Which of 9 crystals that contain sulfur has a band gap of 2.30 eV, to within 0.05 eV? To answer this, the band gap is calculated with N12-SX in VASP 6.6.1 for one candidate at a time. The crystal structures had been relaxed beforehand with r2SCAN+D3(BJ).

Each candidate is listed below with its mean atomic mass, which does not need to be calculated.

| candidate | mean atomic mass (u) |
|---|---|
| HfS2 (R-3m) | 80.9 |
| HfS2 (Fd-3m) | 80.9 |
| SiS2 (CdI2 type) | 30.7 |
| PtSeS (P3m1) | 102.0 |
| Pt2SeS3 (P-3m1) | 94.2 |
| SnS2 (R-3m) | 60.9 |
| HfS2 (Pa-3) | 80.9 |
| PtS2 (CdI2 type) | 86.4 |
| HfS2 (CdI2 type) | 80.9 |

Earlier results for crystals that contain sulfur show that those with a higher mean atomic mass mostly have a smaller band gap, and this guides the choice of candidates.

1. The search begins with PtSeS, whose band gap is calculated to be 0.80 eV.
2. Since the value falls short of the target, the next candidate should have a lower mean atomic mass. The choice falls on SiS2 (30.7 u), which gives 2.38 eV.
3. Being too high, this value points to a crystal with a higher mean atomic mass. SnS2, with 60.9 u, is calculated next and gives 2.32 eV.

Accordingly, this is the crystal that was looked for, and no further candidates need be examined.